Search for a given density among crystals of space group P-43m that contain oxygen

For 9 crystals of space group P-43m that contain oxygen, the density is calculated successively with SevenNet-l3i5 in SevenNet 0.13.0 until one is found with a value of 5.43 g/cm³, within 0.20 g/cm³. The table below gives the mean atomic mass, known in advance, for every candidate.

```
candidate	mean atomic mass (u)
ZrHf3O8	62.9
Zn4Se3O	64.3
Zn4Te3O	82.5
Zn4S3O	46.7
CaZn3O4	37.5
Hf3GeO8	61.3
Hf3SnO8	65.2
MgZn3O4	35.6
Cu4SeO	58.2
```

In crystals of space group P-43m that contain oxygen, a higher mean atomic mass has usually been associated with a higher density. This observation, limited to crystals of space group P-43m that contain oxygen, guides the order in which candidates are examined. The first calculation concerns ZrHf3O8 and yields a density of 9.34 g/cm³. Since the value exceeds the target, the search turns to a crystal with a lower mean atomic mass, namely CaZn3O4 (37.5 u). The result is 4.58 g/cm³. A linear estimate from the last two results puts the target near a mean atomic mass of 42.0 u. Of the candidates still available, Zn4S3O, at 46.7 u, is closest, and its calculation yields 4.32 g/cm³. The result for Zn4S3O moved away from the target, contrary to the rule of thumb, which shows that the mean atomic mass does not determine the outcome alone. The search continues nonetheless. Since the value falls short of the target, the search turns to a crystal with a higher mean atomic mass, namely Cu4SeO (58.2 u). The result is 5.51 g/cm³. This crystal thus satisfies the condition of the search, which ends here.